Setting the volume per atom of ZrTiSi2 (Pmn2_1) by adjusting the strain along [001] under uniaxial stress

To find the strain along [001] under uniaxial stress at which the volume per atom of ZrTiSi2 (Pmn2_1) comes to 16.173 Å³ (within 0.010 Å³), I ran PET-MAD-S 1.6 calculations in UPET. Runs were only possible at -3, -2, -1 and 0 %, so the answer is limited to those points.

At -2 %, the first calculation comes out at 16.082 Å³. So far the result is too low, and stretching a crystal usually gives it more volume. That points to 0 %, and running it gave 16.272 Å³. Linearly, the last two runs point to about -1.0 %. I used -1 %, the nearest setting, and got 16.176 Å³. That matches 16.173 Å³ within tolerance, so the search is done.